### The Young's modulus across crystals of space group P422: locating a target value

Objective: one of 10 crystals of space group P422 with a Young's modulus of 170.0 GPa, to within 6.0 GPa. Method: SevenNet-0 in SevenNet, one candidate per run.

The mean nearest-neighbour distance of the candidates, known from previous calculations, is listed below.

```
candidate   mean nearest-neighbour distance (Å)
CoCuW8Si2                                 2.510
Th8Cd3Cu                                  3.105
In8NiAg3                                  2.829
In8Cu2AgAu                                2.879
Th8CdCu3                                  3.006
In8Ni3Ag                                  2.727
TiAl8CoCu2                                2.505
CoPtW8Si2                                 2.502
CoPdW8Si2                                 2.512
Nb8Ni2SiSn                                2.592
```

Previous results for crystals of space group P422 establish a tendency for the Young's modulus to be lower where the mean nearest-neighbour distance is larger. The search makes use of this.

The first candidate, CoCuW8Si2, gives a Young's modulus of 179.2 GPa. The next candidate, CoPdW8Si2, has a larger mean nearest-neighbour distance of 2.512 Å, chosen because the last result was too high. Its result is 166.9 GPa. The crystal therefore matches the target of 170.0 GPa within tolerance, after two runs.